### Finding the biaxial strain in the (10-10) plane that gives Nb2CN (P-3m1) a set mean nearest-neighbour distance

We look for the biaxial strain in the (10-10) plane that brings the mean nearest-neighbour distance of Nb2CN (P-3m1) to 2.2076 Å, to within 0.0006 Å, with PET-OMat-S calculations run in UPET. You can run the calculation at -0.75, 0, +0.75 and +1.5 %, but at no other setting.

The first run, at +0.75 %, gives 2.2187 Å.
The current result is too high. Because stretching a crystal usually moves its atoms apart, the step goes to 0 %. It gives 2.2182 Å.
The step was in the right direction but fell short. Continuing to −0.75 % gives 2.2078 Å.
That meets the target 2.2076 Å within the tolerance. Search complete after three runs.